Task: find the biaxial strain in the (001) plane that brings the in-plane stress of ZnSe (zinc blende) to 0.70 GPa. The result may deviate by 0.07 GPa. We compute with PET-OMat-S in UPET 0.3.1. The search is limited to the settings -1, -0.5, +0.5 and +1 %.

The first run is at +0.5 %. It gives 0.36 GPa. The value so far is too low. We know that more stretching needs more tensile stress. The next setting is therefore +1 %. It gives 0.72 GPa. This matches the target of 0.70 GPa within the tolerance. The search ends after two runs. An interpolation between the runs puts exactly 0.70 GPa at about +0.972 %.